**Matching a wanted elastic constant C13 within crystals of space group I-4m2**

Which of 10 crystals of space group I-4m2 has an elastic constant C13 of 42 GPa, within 4 GPa? The elastic constant C13 is calculated with PET-MAD-S 1.6 in UPET, one candidate at a time.

The following table lists the mean nearest-neighbour distance of the candidates. All values come from earlier calculations.

| candidate | mean nearest-neighbour distance (Å) |
|---|---|
| TiSi4C5 | 1.901 |
| LiIn2BiSe2 | 2.649 |
| AlIn2As2P | 2.516 |
| In5As4P | 2.619 |
| AlB2PN2 | 1.776 |
| Ga5Sb4As | 2.607 |
| LiTa2SbN4 | 2.202 |
| Si4SnC5 | 1.927 |
| Mg3Te2Se | 2.700 |
| TlAuTe2 | 2.908 |

Among crystals of space group I-4m2, earlier results link a larger mean nearest-neighbour distance to a lower elastic constant C13 in most cases. This guides the search.

We start with AlB2PN2. The calculated elastic constant C13 is 135 GPa. This lies above the target. We therefore try Ga5Sb4As, whose mean nearest-neighbour distance is larger, at 2.607 Å. Its result is 37 GPa. A linear estimate from the last two results points to a mean nearest-neighbour distance near 2.565 Å. The closest remaining candidate is AlIn2As2P (2.516 Å). Its result is 51 GPa. The search ended without a match. The results so far and the search rule place the wanted crystal at a mean nearest-neighbour distance between 2.516 Å and 2.607 Å. No untried candidate falls in that range. The closest result was that of Ga5Sb4As, at 37 GPa.